### Screening of single layers for a given electron affinity

Among 13 single layers, one with an electron affinity of 4.453 eV (tolerance 0.100 eV) is sought. Candidates are calculated one by one using revTPSS in VASP. All structures were first relaxed with PBEsol and then used as input. The band gap of each candidate is known from earlier calculations and is listed below.

| candidate | band gap (eV) |
|---|---|
| AgBr | 1.964 |
| GaSbS3 | 1.321 |
| AlN | 3.147 |
| AuBr | 0.409 |
| CrGeTe3 | 0.257 |
| BiAsTeSe2 | 0.750 |
| Ti2SeS3 | 0.362 |
| Ge4Se3S | 1.024 |
| AlP | 2.617 |
| BiSbTeSe2 | 0.965 |
| InSbS3 | 1.526 |
| CrSnTe3 | 0.224 |
| ScSbS3 | 1.782 |

For single layers, earlier results link a larger band gap to a mostly smaller electron affinity. The next candidate is chosen on that basis. Run 1: CrSnTe3, 4.568 eV. The value exceeds the target. Next is Ti2SeS3, which has a larger band gap (0.362 eV). Result: 5.908 eV. The value for Ti2SeS3 went the wrong way, which shows that band gap is not all that counts. The search proceeds. Since the result is above target, ScSbS3 is chosen for its larger band gap of 1.782 eV. It gives 4.274 eV. The last two results, joined by a straight line, point to a band gap of roughly 1.626 eV. Next: InSbS3 (1.526 eV), result 4.508 eV. The search ends here with this crystal. Total: four runs.